## Matching a target band gap within a set of crystals that contain aluminium

Among 9 crystals that contain aluminium, the goal is a band gap of 1.98 eV, within 0.20 eV. Candidates are calculated individually with r2SCAN using VASP 6.6.1. All structures used here come from an earlier relaxation with LDA.

The table below lists the mean atomic mass of each candidate, which is known in advance.

| candidate | mean atomic mass (u) |
|---|---|
| Sc2AlCu (Heusler) | 45 |
| AlCoW (P3_112) | 90 |
| ScAl2GaP4 (Pm) | 37 |
| NbAlO4 (P-4m2) | 31 |
| Al3Ga3Sb5As (Cm) | 81 |
| La2YAlO6 (R-3) | 49 |
| Ga3AlAs4 (Cm) | 67 |
| AlGaO3 (C2/m) | 29 |
| AlSbAsP (R3m) | 64 |

Among crystals that contain aluminium, the earlier results show a trend: a higher mean atomic mass mostly comes with a smaller band gap. This tells us where to look. The first candidate is AlSbAsP, with a band gap of 0.00 eV. Too low, so the next choice is ScAl2GaP4, whose mean atomic mass is lower at 37 u. The result is 1.92 eV. That is within tolerance, so this crystal is the answer to the search.